Which of 11 films that contain cadmium has an ionisation energy of 8.600 eV, within 0.050 eV? We answer this by calculating candidates one by one with r2SCAN in the unnamed plane-wave code. We begin from the band gap of each candidate, known from earlier calculations and shown in the table below.

```
candidate           crystal structure    film  band gap (eV)
Be3CdSeS3(11-20)                  R3m   5.4 Å            2.3
CdSiN2(010)                    Pna2_1  16.7 Å            1.9
MgZn2Cd2Te5(11-20)                R3m   4.5 Å            2.7
Be4CdSe2S3(11-20)                 R3m   5.4 Å            2.9
MgZn2Cd3O6(10-10)                P31m   5.1 Å            1.7
CdF2(111)                    fluorite  19.0 Å            3.9
CdSn2O3(100)                     C2/m   4.6 Å            1.1
ZnCdSeS(11-20)                    R3m  10.0 Å            2.0
CdO(10-10)                   wurtzite   9.4 Å            0.6
Cd4PbS5(010)                     C2/m   3.9 Å            2.2
BeCdSn2P4(100)                    I-4  11.3 Å            1.1
```

Since earlier results for films that contain cadmium show that a larger band gap mostly goes with a higher ionisation energy, this trend serves as a guide in the search. Starting with Be4CdSe2S3(11-20), we obtain 6.379 eV. Being below the target, this points to a larger band gap, so we try CdF2(111) at 3.9 eV. It yields 8.593 eV. That settles the search: this crystal is the one that was looked for.